This memo tracks a search: for Ca3NCl3 (Pm-3m), what pressure brings the lattice parameter a to 5.26 Å within 0.01 Å? Each run uses PBEsol in ABINIT. The settings available for runs are 0, 0.5, 1 and 2 GPa, and only those.

We start at 0 GPa and get 5.32 Å. So far the result is too high. We know that pressure usually shortens the lattice parameters, so that points to 0.5 GPa as the next setting. It gives 5.31 Å.

The step helped but did not reach the target, so the next run goes further, to 1 GPa. It comes out at 5.29 Å. From the last two runs, a linear estimate lands at about 1.75 GPa. The closest setting we can use is 2 GPa. Result: 5.26 Å. That is inside the tolerance, so the search stops here after four runs.